The biaxial strain in the (001) plane at which the density of SrTiO3 (cubic perovskite) reaches 5.45 g/cm³, within 0.02 g/cm³, was determined by calculations with LDA in VASP 6.6.1. The settings at which runs are possible are limited to -2, -1, 0, +1 and +2 %.

The search was started at 0 %, where 5.29 g/cm³ was obtained. So far the value is too low. The next setting, -2 %, was picked on the side indicated by the fact that stretching a crystal usually lowers its density, and it gave 5.44 g/cm³. This lies within the tolerance, and the search was stopped after two runs.